Adjusting the biaxial strain in the (0001) plane to reach a target mean nearest-neighbour distance in CuAgCl2 (P3m1)

For CuAgCl2 (P3m1), we want to find the biaxial strain in the (0001) plane at which the mean nearest-neighbour distance comes to 2.411 Å, within 0.002 Å. We answer this with calculations using GFN1-xTB in tblite. It helps to know from the start that runs are possible only at -2.4, -1.2, 0, +1.2 and +2.4 % and at no setting in between.

Our first calculation is at 0 %, and the result is 2.429 Å. At this point the result is too high. Here a basic fact helps us: stretching a crystal usually moves its atoms apart. Following it, we choose −2.4 % for the next run and obtain 2.411 Å. We have reached 2.411 Å within the tolerance, and the search ends here.